Adjusting pressure to reach a chosen mean nearest-neighbour distance in Ce3Ga (Cu3Au type)

Goal: a mean nearest-neighbour distance of 3.156 Å (within 0.001 Å) for Ce3Ga (Cu3Au type), to be reached by adjusting the pressure. All runs used LDA in VASP. Settings available for the runs: 0, 0.5, 1, 1.5 and 2 GPa. Nothing in between could be run.

The first run, at 2 GPa, gave 3.135 Å.

Since the value was too low and pressure usually brings the atoms closer together, the setting was moved to 1 GPa. That run gave 3.149 Å.

The last two results, joined by a straight line, put the target near 0.50 GPa. The next run was at 0.5 GPa, the closest available, and gave 3.156 Å.

That met the target within the tolerance. The search was closed after three runs.